### Tuning the volume per atom of GeSnO4 (I4_1md) by biaxial strain in the (001) plane

At what biaxial strain in the (001) plane is the volume per atom of GeSnO4 (I4_1md) equal to 10.71 Å³, within 0.03 Å³? We answer with rigid-ion Morse runs in LAMMPS. The search is restricted to -1.5, 0, +1.5 and +3 %, since no other settings can be run.

A first run at +3 % yields 11.17 Å³. So far the result is too high, and stretching a crystal usually gives it more volume. This points to +1.5 %, which gives 10.92 Å³. A linear estimate gives about +0.2 %. The nearest setting that can be run is 0 %. It gives 10.69 Å³. Within tolerance at 0 %, with 10.69 Å³. Total: three runs.

The table below collects each run in turn, from first to last.

| strain (%) | volume per atom (Å³) |
|---|---|
| 3 | 11.17 |
| 1.5 | 10.92 |
| 0 | 10.69 |